Screening crystals of two elements by density

This search goes through 13 crystals of two elements looking for a density of 4.567 g/cm³ within 0.400 g/cm³. The density of each candidate comes from a separate PET-OMat-S calculation in UPET 0.3.1.

The table below lists the mean atomic mass of each candidate, which is already known.

| candidate | structure | mean atomic mass (u) |
|---|---|---|
| NbCo2 | P6_3/mmc | 70.26 |
| PtRh | P4/mmm | 149.00 |
| Ti2Al3 | R-3m | 35.34 |
| SiGe | NiAs type | 50.36 |
| Lu2S3 | Pnma | 89.22 |
| K3P | P6_3/mmc | 37.07 |
| BaN2 | C2/c | 55.11 |
| V3As | Pm-3n | 56.94 |
| FeCu2 | fluorite | 60.98 |
| MgIn3 | Cu3Au type | 92.19 |
| RhRu5 | C2/m | 101.38 |
| PtSn | NiAs type | 156.90 |
| YHg | R-3m | 144.75 |

In earlier results for crystals of two elements, the density was mostly higher where the mean atomic mass was higher. We use that to pick the next candidate.

Our first calculation is for K3P, with a result of 1.698 g/cm³. Below target. Going to a higher mean atomic mass, we calculate NbCo2 (70.26 u) and get 9.210 g/cm³. Going by a straight line through the last two points, the target should sit at a mean atomic mass of about 49.75 u. The best match still available is SiGe, with 50.36 u. Its result is 4.540 g/cm³. That matches 4.567 g/cm³ within the tolerance, so this crystal is the one, found after three runs.